Here we're looking for the pressure that gives ZnCu2GeTe4 (I-4) a volume per atom of 26.43 Å³, within 0.10 Å³. The calculations are done with PET-OMAD-S in UPET. Keep in mind that the choices are 0, 1.5, 3, 4.5 and 6 GPa. We can't do a run at any other setting.

At 6 GPa, the result is 24.48 Å³. The value so far is too low, and we know that pressure lowers the volume per atom. That points us to 4.5 GPa, which gives 24.95 Å³.

A straight line through the last two runs hits the target at about -0.2 GPa. The nearest setting we can use is 0 GPa, which gives 26.76 Å³. From a straight line through the last two runs, the target should be around 0.8 GPa. We run at 1.5 GPa, the nearest available setting, and get 26.07 Å³. The target of 26.43 Å³ lies between the results for 0 GPa and 1.5 GPa, which are neighbouring settings, but neither one is within the tolerance. The closer of the two is 0 GPa, at 26.76 Å³. A straight line between the two results would hit the target at about 0.7 GPa.